### Search among crystals that contain arsenic for a given band gap

Which of 11 crystals that contain arsenic has a band gap of 0.804 eV, within 0.060 eV? The band gap is calculated with LDA in GPAW 26.7.0, one candidate at a time. The geometries used here had been relaxed with r2SCAN.

The mean atomic mass of the candidates, known in advance, is listed below.

| candidate | mean atomic mass (u) |
|---|---|
| Al2InSbAs2 (Imm2) | 73.40 |
| CsCdAs3O6 (R3) | 51.46 |
| Ag6SbAsO8 (P23) | 60.74 |
| TaNbMo2As8 (Cm) | 88.76 |
| TaNb2AsO10 (Pm) | 42.98 |
| Al3CuAs2Se2 (P-4m2) | 56.53 |
| Ga2BAs2P (Imm2) | 55.18 |
| GaInAsN (Pmc2_1) | 68.37 |
| Ga5BAs2N4 (P3m1) | 47.11 |
| In2AsP (P3m1) | 83.88 |
| GaBAsN (Pmn2_1) | 42.37 |

Among crystals that contain arsenic, a higher mean atomic mass has mostly gone with a smaller band gap in earlier results, and the search uses this as a guide.

The first candidate is Ag6SbAsO8, with a band gap of 0.000 eV. Too low, so the search moves to a lower mean atomic mass. The choice is TaNb2AsO10, with 42.98 u, which gives 1.439 eV. A linear estimate from the last two results points to a mean atomic mass of about 50.82 u. The closest remaining candidate is CsCdAs3O6, at 51.46 u, which gives 2.417 eV. The result for CsCdAs3O6 moved away from the target, against the rule of thumb, so the mean atomic mass is not all that counts. Since the value lies above the target, Al3CuAs2Se2 is chosen next for its higher mean atomic mass of 56.53 u. It yields 0.775 eV. This crystal meets the target of 0.804 eV within the tolerance and is the one that was looked for.